The biaxial strain in the (010) plane is varied for Ni5Pd3Si8 (Pm). The aim is an in-plane stress of −3.886 GPa, with a tolerance of 0.400 GPa. MACE 0.3.16 computes each run with MACE-MPA-0. We can run the calculation at -3, -1.5, +1.5 and +3 %, and at no other setting.

First run: at +1.5 %, the value is 2.237 GPa. The value so far is too high. We know that more stretching needs more tensile stress. The next setting is therefore −1.5 %. It gives −2.000 GPa.

A linear estimate puts the target at about −2.8 %. The closest setting we can use is −3 %. This yields −3.737 GPa. This is close enough. The search is complete after three runs.